At which biaxial strain in the (0001) plane does the minimum direct gap of YScInN3 (P-3m1) reach 1.151 eV, within 0.010 eV? This was determined with PBE calculations in GPAW. Runs are restricted to 0, +1, +2 and +3 %.

Starting at 0 %, the calculation yields 1.068 eV.
The first run was made at one end of the available range, and its result was too low. Only settings on one side of it therefore remain, and the next run uses +2 %, which gives 1.224 eV.
The linear estimate based on the last two runs is about +1.1 %. Running at the nearest available setting, +1 %, yields 1.148 eV.
With this value inside the tolerance, the search is complete.